A search was undertaken among 16 crystals of space group P-4m2 that contain oxygen for a formation energy of -2.101 eV/atom, within 0.100 eV/atom. Candidates are treated individually, with SevenNet-0 in SevenNet 0.13.0.

The table below records the volume per atom of the candidates, taken from earlier calculations.

| candidate | volume per atom (Å³) |
|---|---|
| Rb3K3Ag2O2 | 33.222 |
| HfNbO4 | 11.243 |
| HfSn3O8 | 11.784 |
| HfGeO4 | 10.852 |
| HfSi3O8 | 20.126 |
| ZnCdO2 | 14.584 |
| ZrHfGe2O8 | 10.982 |
| MgCdO2 | 14.549 |
| Rb3K3Cu2O2 | 33.399 |
| Rb3K3Au2O2 | 32.902 |
| ZrHfNb2O8 | 11.330 |
| Hf3SnO8 | 11.506 |
| LaTaO4 | 12.452 |
| ZnCuO2 | 12.102 |
| Si2SnCO8 | 17.532 |
| Zr2Hf2SiGe3O16 | 11.822 |

Earlier results for crystals of space group P-4m2 that contain oxygen show that those with a larger volume per atom mostly have a higher formation energy, and this guides the choice of candidates.

The first candidate is Si2SnCO8, whose formation energy comes out as -1.794 eV/atom.

As the value is too high, the search moved to a smaller volume per atom, taking ZnCdO2 (14.584 Å³). The outcome was -1.228 eV/atom.

The outcome for ZnCdO2 departs from the rule of thumb, as it moved away from the target. This shows that volume per atom alone does not decide the matter. The search goes on. Because the result is too high, a candidate with a smaller volume per atom followed, namely ZrHfGe2O8 with 10.982 Å³. The calculated value is -2.314 eV/atom.

A linear estimate from the last two results suggests a volume per atom of roughly 11.688 Å³. The closest remaining candidate is HfSn3O8, with 11.784 Å³, whose calculation yielded -2.036 eV/atom.

The result matches the target of -2.101 eV/atom, so this is the crystal that was looked for.